We searched for the share of S replaced by Te that gave Mg2SeS (R-3m) a lattice parameter c of 18.4197 Å, within 0.0700 Å. The calculations used PET-OMAD-S in UPET. The available settings were 0, 25, 50, 75 and 100 %. No others could be used.

A first run at 25 % came out at 18.7622 Å. This was too high. With one run only, the direction was unknown. A run at 75 % gave 19.4078 Å. That moved away from the target. So the next run was at 0 %, on the other side. It gave 18.4205 Å. That fell within the tolerance. No further run was needed.